## Which of the crystals of space group Cm has the wanted minimum direct gap

Among 16 crystals of space group Cm, a crystal with a minimum direct gap of 0.717 eV, within 0.050 eV, is sought. Each minimum direct gap comes from a PBE+D3(BJ) calculation in GPAW, done one candidate after another.

The mean atomic mass of each candidate is already known and is listed below.

```
candidate	mean atomic mass (u)
Ga5InSe4S2	70.29
ScBi2SbTe6	135.03
Bi2Sb2Te4SeS	128.29
Ta2BiPS4O4	66.17
ZrSnSe3S	79.82
Bi3SbTe4Se2	141.70
Ga3As2P	65.00
ZnSn5O6	62.91
Mo4Se3S5	65.08
ZrHf3SeS7	77.51
Mo4Te3S5	77.24
Sb2AsPS6	54.18
Al2TeSe	65.13
In3TeSeS	97.18
AlB5P2N4	16.58
AlCuBr2Cl2	53.54
```

Earlier results for crystals of space group Cm show that those with a higher mean atomic mass mostly have a smaller minimum direct gap, and this guides the choice. In3TeSeS is the first candidate. Its minimum direct gap is 0.411 eV. Too low. Next comes ZrHf3SeS7, whose mean atomic mass is lower at 77.51 u, and it gives 0.677 eV. The search is complete, since this crystal's result is within the tolerance.